**Films with (111) faces: locating a target surface energy**

Which of 10 films with (111) faces has a surface energy of 0.91 J/m², within 0.10 J/m²? Candidates are calculated one after another with PBEsol in VASP. Each candidate's mean nearest-neighbour distance, taken from earlier calculations, is shown in the following table.

| candidate | crystal structure | film | mean nearest-neighbour distance (Å) |
|---|---|---|---|
| K2S(111) | antifluorite | 17.0 Å | 3.1753 |
| Cs2ZrI6(111) | Fm-3m | 6.7 Å | 3.0755 |
| Ag3Pt(111) | Cu3Au type | 4.6 Å | 2.7570 |
| In(111) | bcc | 6.4 Å | 3.1517 |
| W(111) | bcc | 4.6 Å | 2.4862 |
| NiAs2(111) | fluorite | 13.4 Å | 2.4806 |
| Ti2Ni(111) | antifluorite | 10.0 Å | 2.4791 |
| LaSn3(111) | Cu3Au type | 13.7 Å | 3.2679 |
| LiAl3(111) | Cu3Au type | 11.6 Å | 2.8001 |
| Fe3Ni(111) | Cu3Au type | 10.0 Å | 2.4562 |

For films with (111) faces, earlier results show that the surface energy is mostly lower where the mean nearest-neighbour distance is larger. This rule guides which candidate comes next.

Starting with Ag3Pt(111) gives 1.24 J/m². Since the result exceeds the target, LiAl3(111) follows, its mean nearest-neighbour distance being larger at 2.8001 Å. The result is 0.90 J/m². This is the crystal the search was looking for, found after two runs.